**Search over biaxial strain in the (001) plane for the target net spin moment per atom of MnFeCo3Ni3 (P4mm)**

Runs with LDA in SIESTA determine at which biaxial strain in the (001) plane the net spin moment per atom of MnFeCo3Ni3 (P4mm) equals 1.19 μB, within 0.01 μB. Before these calculations, we relax all crystal structures with PBEsol. For this question, the workflow performs runs at 0, +1.2, +2.4 and +3.6 % and at no intermediate setting.

A first run at 0 % returns 1.15 μB. Because the first run already sits at an extreme setting and its value is too low, the search can only move in one direction. The next run takes +2.4 % and yields 1.24 μB. A straight line through the two latest results meets the target near +1.1 %, so the next run uses +1.2 % and returns 1.20 μB. With the result inside the tolerance around the target of 1.19 μB, the search finishes after three runs.